### Finding a target volume per atom among crystals that contain barium

We search among 12 crystals that contain barium for one with a volume per atom of 16.4 Å³ within 1.0 Å³, computing one candidate after the other with PBE in VASP 6.6.1.

The candidates and their known mean atomic masses:

| candidate | structure | mean atomic mass (u) |
|---|---|---|
| Ba2Tl2CuO6 | I4/mmm | 76.6 |
| BaSe2 | C2/c | 98.4 |
| BaHfFe2O6 | R32 | 52.4 |
| BaSr2MgSi2O8 | P-3m1 | 37.2 |
| BaFeCuAs2 | I-4m2 | 81.3 |
| Ba3MnSb3 | Cmce | 118.9 |
| BaSrScNbO6 | P4/nmm | 45.9 |
| BaSrCa2Nb4O12 | I4mm | 43.4 |
| Ba4TlCdSn2 | R-3m | 137.9 |
| BaHfTi2O6 | P4/mmm | 50.8 |
| BaSnO3 | P6_3/mmc | 60.8 |
| BaSn2PbO6 | P4_2/mcm | 67.8 |

For crystals that contain barium, earlier results link a higher mean atomic mass mostly to a larger volume per atom. We pick candidates with this in mind.

The first candidate is BaSe2, and its volume per atom comes out as 34.0 Å³.

Too high, so we turn to a lower mean atomic mass and pick BaSrScNbO6 (45.9 u). The result is 14.0 Å³.

A linear estimate from the last two results suggests a mean atomic mass of roughly 52.2 u. The closest remaining candidate is BaHfFe2O6 (52.4 u), which yields 11.9 Å³.

BaHfFe2O6 goes against the rule of thumb and moves away from the target. The mean atomic mass alone does not decide, and we go on. We need a higher mean atomic mass and take BaSn2PbO6, with 67.8 u. It returns 14.4 Å³.

A straight line through the last two results places the target at a mean atomic mass of about 80.1 u. Among the remaining candidates, BaFeCuAs2 comes nearest, with 81.3 u, and gives 21.5 Å³.

Fitting a straight line to the last two results places the target at a mean atomic mass of about 71.6 u. Ba2Tl2CuO6, at 76.6 u, is the closest of those left, and its result is 16.5 Å³.

That matches the target 16.4 Å³ within the tolerance, and the search stops at this crystal after six runs.